We want to find the biaxial strain in the (100) plane at which ZrHfS4 (C2/m) has a band gap of 0.739 eV, give or take 0.005 eV. To find it, we run PBE+D3(BJ) calculations in VASP. The available settings are limited to -1, -0.5, 0, +0.5 and +1 %.

The first calculation is done at 0 %. It comes out at 0.729 eV. Too low so far. To see which way the value moves, we make a second run at +1 %, which gives 0.779 eV.

The results at 0 % and +1 % enclose the target, so +0.5 % comes next. It yields 0.755 eV. The target of 0.739 eV sits between the results for 0 % and +0.5 %, two neighbouring settings, but neither comes within the tolerance. The search therefore ends with no setting found. The closer result belongs to 0 % at 0.729 eV, and a straight line between the two gives about +0.19 % as the point where the target would be met.